The question is at which share of Pd replaced by Au the lattice parameter a of PdPt4 (R-3m) comes to 4.8933 Å to within 0.0020 Å. It is answered by calculations with SevenNet-l3i5 in SevenNet. The available settings are limited to 0, 33.3, 66.7 and 100 %, and each run uses one of these.

Run 1, at 0 %, gives 4.8611 Å.

Since the result at the extreme setting was already too low, the search continues on the one remaining side with 66.7 %, which gives 4.8860 Å.

On a linear estimate the target lies at about 86 %. Of the settings available, 100 % is nearest. It gives 4.8923 Å.

With this result inside the tolerance, the search is concluded.